Calculations with PBE, performed in VASP, are used to find the strain along [0001] under uniaxial stress that brings the mean nearest-neighbour distance of In2Ni3S2 (R-3m) to 2.3276 Å within 0.0007 Å. The set of settings for which runs are possible is limited to -1.5, 0, +1.5 and +3 %.

At 0 %, a value of 2.3317 Å is obtained.

Because stretching a crystal usually moves its atoms apart, and the current value is too high, the search was moved to -1.5 %. There, 2.3271 Å was obtained.

Since the deviation from 2.3276 Å is within the tolerance, this setting was accepted and the search was terminated after two runs.

The setting that would give exactly 2.3276 Å is estimated by interpolation to be about -1.34 %.